**Adjustment of the minimum optical phonon frequency of Zr2SN2 (P-3m1) by biaxial strain in the (11-20) plane**

The following runs, performed with PET-OMat-S+D3(BJ) in UPET 0.3.1, seek the biaxial strain in the (11-20) plane that brings the minimum optical phonon frequency of Zr2SN2 (P-3m1) to 159.90 cm⁻¹, with a tolerance of 0.50 cm⁻¹. Calculations are available only at the following settings: -2.4, -1.2, 0, +1.2 and +2.4 %.

The search begins at 0 %, where the result is 157.75 cm⁻¹. This is below the target. Since a single run does not show which direction to take, a second run is made at −1.2 %. It gives 159.75 cm⁻¹. The result is within the tolerance, so no further run is needed. In total, two runs were made.